**How to set the biaxial strain in the (11-20) plane so that Zr3CN2 (P-3m1) reaches a chosen mean nearest-neighbour distance**

To find the biaxial strain in the (11-20) plane that brings the mean nearest-neighbour distance of Zr3CN2 (P-3m1) to 2.251 Å (within 0.002 Å), I ran a series of PBEsol calculations with Quantum ESPRESSO 7.5. For this one, runs can be done at -1.5, -0.75, 0, +0.75 and +1.5 % and nowhere in between.

The run at +1.5 % is the starting point, and it yields 2.289 Å. At this point the result is too high. The physics helps here: stretching a crystal usually moves its atoms apart. So 0 % is the sensible next step, and it returns 2.282 Å.

The last step helped but fell short, so the next run goes further, to -0.75 %. The result is 2.267 Å. From the last two results, a straight line hits the target at roughly -1.55 %. The nearest setting, -1.5 %, gives 2.251 Å. That meets the target within the tolerance, and the search ends here.

To keep things easy to follow, all runs are collected below in the order they were done.

| strain (%) | mean nearest-neighbour distance (Å) |
|---|---|
| 1.5 | 2.289 |
| 0 | 2.282 |
| -0.75 | 2.267 |
| -1.5 | 2.251 |